For KTiTeO (Pmm2), I searched for the biaxial strain in the (010) plane that sets its volume per atom to 28.08 Å³, within 0.06 Å³, using PBE in CP2K. Only the following settings could be computed: -2, -1, 0, +1 and +2 %.

I started at 0 % and got 27.78 Å³. So far the value was too low. It is well established that stretching a crystal usually gives it more volume, so the next setting to try was +2 %, and it gave 28.34 Å³.

Fitting a straight line to the last two runs points to about +1.1 %. The nearest setting, +1 %, gives 28.08 Å³. This falls within the tolerance, and I stopped there.